The question here is at which biaxial strain in the (001) plane the mean nearest-neighbour distance of SrSiO3 (cubic perovskite) reaches 1.965 Å, within 0.001 Å. We answer it with PET-OMAD-S calculations in UPET 0.3.1. The available settings for this search are -1.5, -1, -0.5 and 0 %, so the answer has to be taken from these alone.

The initial setting is 0 %, and it gives 1.978 Å.

Because stretching a crystal usually moves its atoms apart, a result that is too high tells us which side of the range to try next. We therefore choose -0.5 % and obtain 1.971 Å.

Based on a linear estimate through the last two runs, the target should lie at about -0.93 %. At -1 %, the nearest available setting, the result is 1.965 Å.

After three runs, the setting -1 % gives 1.965 Å and satisfies the target.